From a set of 9 crystals of four elements, a crystal with a mean nearest-neighbour distance of 2.1015 Å, allowing a deviation of 0.0300 Å, is to be found. Each candidate is calculated individually in VASP at the PBEsol level. Before the search, the mean atomic mass of each candidate is already available, as shown in the following table.

```
candidate    structure  mean atomic mass (u)
KAs4IO6         P6/mmm                  46.8
Al2Ga3As2P3        R3m                  50.6
CoAg4PdSn2          Pm                 104.3
Ba2Cu3As2O2     I4/mmm                  71.9
Na2ZnFeAs2       P-4m2                  52.8
ZrTi2N2O          I4mm                  38.5
Al3InSb2As2       Amm2                  73.6
CaTi2PbO6         Pmm2                  43.9
Sc3In2As3N8         Pm                  43.8
```

For crystals of four elements, it is known from earlier results that a higher mean atomic mass is mostly accompanied by a larger mean nearest-neighbour distance. This trend is used to select the next candidate.

A first calculation is made for CoAg4PdSn2, yielding 2.7769 Å. A lower mean atomic mass is sought in the next candidate because the last result lies above the target. This leads to Na2ZnFeAs2, with 52.8 u, which gives 2.6598 Å. This result is above the target, so a crystal with a lower mean atomic mass is taken next: ZrTi2N2O, whose mean atomic mass is 38.5 u. It gives 2.1040 Å. With this result inside the tolerance, the crystal is identified as the one sought, after three runs.